The search covers 10 crystals of three elements, of which one with a band gap of 4.23 eV, to within 0.20 eV, is required. Each candidate is calculated individually with mBJ in VASP 6.6.1. The crystal structures had been relaxed beforehand with r2SCAN.

Each candidate is listed below with its mean atomic mass, which does not need to be calculated.

| candidate | mean atomic mass (u) |
|---|---|
| Zr3N2O3 (Cmc2_1) | 43.7 |
| AlAuS2 (R-3m) | 72.0 |
| GeSn3Se4 (I4/mmm) | 93.1 |
| Cd8Te5Se3 (Pm) | 110.9 |
| SnSiO4 (I4_1md) | 35.1 |
| Sc2Ge2O7 (C2/c) | 31.6 |
| Cd8Se5S3 (C2/m) | 86.9 |
| TaInO4 (Cmmm) | 60.0 |
| YTaO4 (P-4m2) | 55.6 |
| MgCO3 (R-3c) | 16.9 |

For crystals of three elements, earlier results suggest that a higher mean atomic mass usually accompanies a smaller band gap, and the candidates are chosen with this in mind. The search begins with MgCO3, whose band gap is calculated to be 7.40 eV. The result lies above the target. A candidate with a higher mean atomic mass is therefore selected, namely TaInO4, at 60.0 u, and its calculation yields 4.05 eV. This crystal is therefore the one sought, and the search ends.